Here we're looking for the pressure that gives ZnCd3Te3Se (R3m) a mean nearest-neighbour distance of 2.691 Å, within 0.001 Å. The calculations are done with r2SCAN in VASP. We can only run it at 0, 0.5, 1 and 1.5 GPa, so those are the settings to pick from.

First try: 0 GPa, which gives 2.701 Å. So far the result is too high. The physics helps here: pressure usually brings the atoms closer together. Following that, we pick 0.5 GPa, which comes out at 2.692 Å. So we're within the tolerance, and that ends the search.